Locating the thickness of a hydrogen-capped film with (001) faces at which Ge (diamond) reaches a target minimum direct gap

Target: a minimum direct gap of 2.3 eV for Ge (diamond), within 0.1 eV. Variable: thickness of a hydrogen-capped film with (001) faces. Method: r2SCAN+rVV10 in VASP. Geometry relaxation was done separately, with PBEsol. The available settings are limited to 5.7, 7.1, 8.5 and 10 Å.

First run, at 7.1 Å: 1.8 eV. The result falls short of the target, but one point does not fix the direction. Second run at 5.7 Å: 2.3 eV. This meets the target of 2.3 eV within tolerance, so no further runs are needed.